For LaYAl2O6 (I-42m), I'm looking for the biaxial strain in the (100) plane that gives a minimum direct gap of 5.94 eV ± 0.02 eV, using PBE0@PBE in GPAW 26.7.0. The crystal structures were relaxed with PBEsol beforehand. Calculations were possible at 0, +1, +2 and +3 %, and at no other settings.

Starting at +3 % gives 5.87 eV.

The value from the first run is too low, and that run used the end setting of the range. So the only settings worth trying are on the opposite side. With +1 % the result is 6.08 eV.

A linear estimate gives about +2.3 %. The closest available setting is +2 %, with 5.98 eV.

Neither +2 % nor +3 % gets within the tolerance, although the target of 5.94 eV lies between their results and the two settings are neighbours. Closest result: 5.98 eV, from +2 %. By linear interpolation the target corresponds to about +2.4 %.